There are 8 crystals of space group C2/m to choose from, and the one wanted has a band gap of 2.319 eV, to within 0.100 eV. Its band gap is found by calculations with TPSS in VASP, done for one candidate after another. For the relaxation of the crystal structures, PBE was used, a different method from the one behind these values. The following table gives the mean atomic mass of all candidates, which is known beforehand.

<table>
<tr><th>candidate</th><th>mean atomic mass (u)</th></tr>
<tr><td>AlIn2Cu3O6</td><td>45.3</td></tr>
<tr><td>Au</td><td>197.0</td></tr>
<tr><td>Hf3SiO8</td><td>57.6</td></tr>
<tr><td>Mg2SiSn2O8</td><td>34.0</td></tr>
<tr><td>ScAlO3</td><td>24.0</td></tr>
<tr><td>In2Ge2O7</td><td>44.3</td></tr>
<tr><td>Mg2HfSn2O8</td><td>45.6</td></tr>
<tr><td>Si3GeO8</td><td>23.7</td></tr>
</table>

Earlier results for crystals of space group C2/m show that those with a higher mean atomic mass mostly have a lower value of the band gap. This was used to guide the choice of candidates.

The first calculation is for AlIn2Cu3O6 and gives 0.547 eV.

This is too low, so the next candidate has a lower mean atomic mass: Si3GeO8, with 23.7 u. It gives 3.652 eV.

A linear estimate points to a mean atomic mass of about 33.0 u. Among the remaining crystals, Mg2SiSn2O8 is closest (34.0 u). For it, 2.388 eV is found.

Since this lies within the tolerance, this crystal is the one being searched for.